Which of 10 crystals with the rock-salt structure has a lattice parameter a of 6.55 Å, within 0.09 Å, is settled here by calculating the candidates one after another with r2SCAN+rVV10 in the unnamed code.

Listed below is the mean atomic mass of each candidate, which is already known.

| candidate | mean atomic mass (u) |
|---|---|
| PbTe | 167.40 |
| TlF | 111.69 |
| PbS | 119.63 |
| SnSe | 98.84 |
| MgO | 20.15 |
| GeTe | 100.11 |
| SnTe | 123.16 |
| HgTe | 164.09 |
| BiI | 167.94 |
| TiN | 30.94 |

For crystals with the rock-salt structure, earlier results indicate that a higher mean atomic mass usually comes with a larger lattice parameter a. The search uses this as a guide.

A first calculation for SnSe yields 5.98 Å.

Next comes PbS, chosen for its higher mean atomic mass of 119.63 u because the last result was too low, and it yields 5.94 Å.

With PbS, the result departs from the target rather than approaching it, so mean atomic mass does not account for everything. The search proceeds. Since the value is too low, a crystal with a higher mean atomic mass is chosen next. This is HgTe, with 164.09 u, and it gives 6.05 Å.

Too low a result points to a higher mean atomic mass, and BiI, at 167.94 u, is calculated next, yielding 6.67 Å.

Since the value is too high, a crystal with a lower mean atomic mass is chosen next. This is PbTe, with 167.40 u, and it gives 6.49 Å.

Since the result is close enough to the target of 6.55 Å, this is the crystal sought, found after five runs.